The aim is to find, among 10 crystals of space group P-3m1, one with a density of 3.365 g/cm³, within 0.100 g/cm³. Candidates are calculated one after the other with PBE in VASP. Known beforehand for all candidates is the mean atomic mass, given here:

```
candidate	mean atomic mass (u)
NbC7	22.12
KNbO2	41.00
GeSb4Te4	118.90
Ni2C3	30.68
ZrHf2C3	80.71
RuSi4	42.68
Mg2Br3	57.66
ScIn3N2	69.57
MgSc2C2	27.65
W2Cl3	94.81
```

The choice of the next candidate follows a trend from earlier results for crystals of space group P-3m1: where the mean atomic mass is higher, the density is mostly higher as well.

The first candidate is W2Cl3. Its density comes out as 7.012 g/cm³.

Above target, so the next candidate is RuSi4, with a lower mean atomic mass of 42.68 u. It gives 4.977 g/cm³.

The result exceeds the target. Next comes NbC7, whose mean atomic mass is lower at 22.12 u. Result: 3.019 g/cm³.

A straight line through the two latest results gives a mean atomic mass of about 25.75 u. MgSc2C2 comes nearest with 27.65 u, and its result is 3.391 g/cm³.

This crystal is the one sought, and the search stops after four runs.